# Choosing the pressure that gives Ba2TaFeO6 (P4/mmm) a wanted volume per atom

This search concerns Ba2TaFeO6 (P4/mmm) and its volume per atom. The target is 12.60 Å³, with a tolerance of 0.05 Å³. The setting to vary is the pressure, and the runs use PBEsol in VASP 6.6.1. Runs can be carried out at 0, 3, 6, 9 and 12 GPa and at no other settings.

The search starts at 0 GPa. The result is 13.12 Å³. The last value was too high. It is known that pressure lowers the volume per atom. We therefore try 3 GPa. With this setting the result is 12.84 Å³. The last two runs define a straight line. That line meets the target at about 5.6 GPa. The next run is at the nearest available setting, 6 GPa, and gives 12.59 Å³. The result falls inside the tolerance. The search is complete.